To find out which share of Sc replaced by In brought the density of ScN (rock salt) to 5.4 g/cm³ (within 0.2 g/cm³), I did a series of calculations in the unnamed code with PBEsol. The set of settings open to calculation was 0, 25, 50, 75 and 100 %, and nothing else.

Starting at 0 %, I got 4.4 g/cm³.

The result from the first run, made at an end setting, was too low. Because no setting existed past that end, the search could only continue in one direction, and 25 % gave 5.5 g/cm³.

Since that was close enough to 5.4 g/cm³, no further runs were needed.